Band gap of Mg3ZnO4 (Pm-3m) as a function of pressure

The objective is a band gap of 4.93 eV for Mg3ZnO4 (Pm-3m), to within 0.04 eV, by adjusting the pressure. Each run is an HSE06@PBE calculation in GPAW 26.7.0. All crystal structures had been relaxed with PBEsol before the present calculations were made. Calculations are available only at the following settings: 0, 5, 10, 15 and 20 GPa.

The search begins at 0 GPa, which gives 4.21 eV. With the first run at the limit of the range giving too low a value, the remaining settings all lie on one side of it. Of these, 5 GPa is taken next. The result is 4.41 eV.

Drawing a straight line through the two most recent results gives an estimate of about 18.0 GPa. At 20 GPa, the nearest setting available, the value is 4.91 eV. The result is close enough to the target, and the search stops after three runs.